**Determination of the biaxial strain in the (010) plane that yields a prescribed density in VWO4 (P2_1/c)**

At which biaxial strain in the (010) plane does the density of VWO4 (P2_1/c) come to 7.224 g/cm³, within 0.009 g/cm³? This is determined below with PET-OMat-S in UPET. The settings considered here are restricted to -1.6, -0.8, 0, +0.8 and +1.6 %.

Starting at 0 %, the calculation gives 7.177 g/cm³. It is known that stretching a crystal usually lowers its density. With the current value too low, the calculation was therefore repeated at −1.6 %, which yielded 7.267 g/cm³.

A linear estimate from the last two runs places the target near −0.84 %. The closest setting available is −0.8 %, and it yields 7.222 g/cm³. The result is therefore sufficiently close to the target of 7.224 g/cm³, and no further runs were needed.